Search over pressure for a given band gap of W2SeS3 (Cm)

Which pressure brings the band gap of W2SeS3 (Cm) to 1.774 eV, within 0.010 eV? Calculations with PBE0@PBE, done in GPAW, settle this. Before these calculations, the structures had been relaxed with PBE+D3(BJ). Calculations can be done at 0, 1, 2, 3 and 4 GPa and at no other setting.

The first run, at 0 GPa, gives 1.979 eV.

Run 1 was at an end of the available range. The value was too high. The search continues on the one remaining side. Setting 2 GPa gives 1.829 eV.

A linear estimate from the last two runs gives about 2.7 GPa. The run is made at 3 GPa, the nearest setting. Result: 1.774 eV.

The result is close enough to the target. No further run is needed.